# Density of Ni5Pt (Pmmm) as a function of strain along [001] under uniaxial stress

At which strain along [001] under uniaxial stress does Ni5Pt (Pmmm) reach a density of 11.63 g/cm³, to within 0.01 g/cm³? This is settled by PET-OMat-S calculations run in UPET. Runs can be done at -3, -2, -1 and 0 % only.

A first run is made at 0 % and gives 11.55 g/cm³.

Because stretching a crystal usually lowers its density, a value that is too low means stepping toward -1 %. Result: 11.59 g/cm³.

Fitting a straight line to the last pair of runs points to about -2.0 %. At -2 %, the nearest setting on offer, the result is 11.63 g/cm³.

This meets the tolerance. Search finished.